Selecting from crystals of three elements by volume per atom

Which of 12 crystals of three elements has a volume per atom within 0.80 Å³ of 23.22 Å³? Candidates are calculated one by one with rev-vdW-DF2 in VASP 6.6.1.

The mean atomic mass is already known for every candidate and is listed below.

| candidate | mean atomic mass (u) |
|---|---|
| ZrHf4Se10 (C2/m) | 106.33 |
| NaLi7O4 (Cm) | 11.30 |
| ZnSnO2 (P-6m2) | 54.02 |
| Ga2AsBr (R3m) | 73.57 |
| Pb2TeSe (P4/mmm) | 155.24 |
| GeSn2Pb (Pm) | 129.31 |
| ZrTaC2 (P4/mmm) | 74.05 |
| VWS4 (P-6m2) | 60.50 |
| Pb4TeSe3 (P4mm) | 149.16 |
| CdSn5O6 (Pm) | 66.83 |
| B3Sb2N5 (Fmm2) | 34.60 |
| InBiTe3 (Cm) | 141.32 |

Earlier results for crystals of three elements show that those with a higher mean atomic mass mostly have a larger volume per atom. This guides the choice of the next candidate.

For the first candidate, NaLi7O4, the volume per atom comes out as 9.13 Å³. Since the value is below the target, a crystal with a higher mean atomic mass is chosen next. This is ZrTaC2 (74.05 u), which gives 11.93 Å³. Below target. Next is GeSn2Pb, chosen for its higher mean atomic mass (129.31 u), with the result 34.42 Å³. Joining the two most recent results by a straight line indicates a mean atomic mass of about 101.79 u. Among those left, ZrHf4Se10 (106.33 u) lies nearest and gives 24.91 Å³. Result of the search: no match. To meet the target of 23.22 Å³, the wanted crystal should have a mean atomic mass between 74.05 u and 106.33 u, judging from the computed values and the rule used to choose candidates. No untried candidate lies in this range. The best result was 24.91 Å³, for ZrHf4Se10.